Which of 16 crystals of space group Cm has a shear modulus of 110 GPa, within 2 GPa? The shear modulus is calculated with PET-OMat-S in UPET 0.3.1, one candidate at a time. The table below lists the volume per atom of each candidate, taken from earlier calculations.

```
candidate	volume per atom (Å³)
Cd3TeSeS	30.56
In5BP6	23.28
SiSn4Pb3	36.96
Sr2Ca2LiGaAs4	26.54
Ge2SnTe2Se	28.47
TaBiSe4	29.79
In8CdHgSb8Se2	35.48
FeCo2NiB2	8.77
Al5GaSbP5	22.20
Ti2Pt2SeS7	20.00
HfIn2GeO7	14.54
AlCuAg2	15.53
LiCrSeS	17.18
TiVSiGe	14.78
Fe3Ni3Se4	16.61
Al2GaSbP2	23.59
```

To choose among the candidates, we use what earlier results for crystals of space group Cm show: a larger volume per atom mostly comes with a lower shear modulus. For TiVSiGe, the first candidate, the calculated shear modulus is 59 GPa. Since the result lies below the target, we turn to a crystal with a smaller volume per atom. This is FeCo2NiB2, at 8.77 Å³, and it gives 109 GPa. With this result the search is complete, and this is the crystal that was looked for.